Search over strain along [001] under uniaxial stress for a target minimum direct gap in BaSrTi2O6 (Amm2)

Goal: find the strain along [001] under uniaxial stress at which the minimum direct gap of BaSrTi2O6 (Amm2) reaches 2.201 eV, within 0.010 eV. Calculations with PBE in VASP 6.6.1 are used to answer this. Runs can be done at -1.5, -0.75, 0, +0.75 and +1.5 % only.

Starting point -1.5 % yields 2.104 eV. With the starting run at the edge of the range and its value too low, all remaining candidates lie on one side. Result for -0.75 %: 2.165 eV.

Fitting a straight line to the last pair of runs points to about -0.31 %. At 0 %, the nearest setting on offer, the result is 2.225 eV. Neither -0.75 % nor 0 % comes within tolerance of the target, although the two neighbours bracket 2.201 eV. Of the two, 0 % is closer, at 2.225 eV. By linear interpolation the target would sit at about -0.30 %.